To find which of 11 crystals of two elements reaches a maximum zone-centre phonon frequency without LO shift of 283.0 cm⁻¹ to within 20.0 cm⁻¹, candidates were calculated in turn using PET-OMat-S as implemented in UPET. Each candidate's mean atomic mass, which is known in advance, appears in the following table.

| candidate | structure | mean atomic mass (u) |
|---|---|---|
| CoTe | NiAs type | 93.27 |
| TiO2 | Pa-3 | 26.62 |
| Fe4B3 | C2/c | 36.54 |
| CoCu | Cmme | 61.24 |
| NbP | I4_1md | 61.94 |
| Zn2Pb | cubic Laves | 112.65 |
| CrIr3 | Cu3Au type | 157.16 |
| CsCl | CsCl type | 84.18 |
| YCu | CsCl type | 76.23 |
| NiPd | P4/nmm | 82.56 |
| Fe2Ni3 | Immm | 57.55 |

The choice was guided by earlier results for crystals of two elements, in which a higher mean atomic mass usually accompanied a lower maximum zone-centre phonon frequency without LO shift. Starting with CrIr3, the calculation gives a maximum zone-centre phonon frequency without LO shift of 176.9 cm⁻¹. Too low a value calls for a lower mean atomic mass, so Zn2Pb, with 112.65 u, follows and gives 157.7 cm⁻¹. Against the general tendency, Zn2Pb lies further from the target, indicating that other factors besides the mean atomic mass play a part. As the value is below the target, CoTe is chosen next for its lower mean atomic mass of 93.27 u, and it gives 215.4 cm⁻¹. From the last two results, a linear estimate points to a mean atomic mass of about 70.56 u. Among the crystals not yet calculated, YCu lies nearest, at 76.23 u, and gives 141.0 cm⁻¹. The value for YCu departs from the expected trend, and the mean atomic mass is therefore not all that counts. Since the value falls short of the target, the next candidate is Fe2Ni3, whose mean atomic mass is lower at 57.55 u. Its result is 270.1 cm⁻¹. This crystal is therefore the one that was sought, and the search ended there.